**Status of the search among crystals of four elements for a wanted effective hole mass**

The question is which of 16 crystals of four elements has an effective hole mass of 1.72 mₑ, within 0.06 mₑ. I answer it by calculating the candidates one after another with PBE in VASP 6.6.1. I start from earlier calculations, which give the minimum direct gap for every candidate:

```
candidate,minimum direct gap (eV)
MgCd2Se2S (P-3m1),0.9
Y4ZrHfO10 (Amm2),4.5
YScB2O6 (R-3),4.5
Li3AgBrCl3 (I4mm),3.2
Mg2SiSnAs4 (C2),0.8
HfSnPb2O6 (P4mm),2.6
Na2AgBi3S6 (C2/m),1.4
Zr2TiSiO8 (Cmmm),1.6
Sc2ZrHfO7 (Cmc2_1),3.1
Cs2Sn2I3Cl3 (Pmmm),0.3
Y6TaNbO14 (C2/m),3.1
LaLuSc2O6 (P4/mmm),2.7
Cs5SrCaP3 (I-4m2),0.3
Sr3Hf2SnO9 (P4/mmm),3.1
Sc2GaInN4 (I-4m2),1.6
AlGaCu2Te4 (I-4),0.5
```

Among crystals of four elements, earlier results show that a larger minimum direct gap mostly goes with a larger effective hole mass. I let this guide which candidate to try.

The first calculation, for Na2AgBi3S6, gives 0.51 mₑ. The value is below the target. I therefore chose Y4ZrHfO10, with its larger minimum direct gap of 4.5 eV, and got 1.68 mₑ. This is the crystal I was looking for, so the search ends after two runs.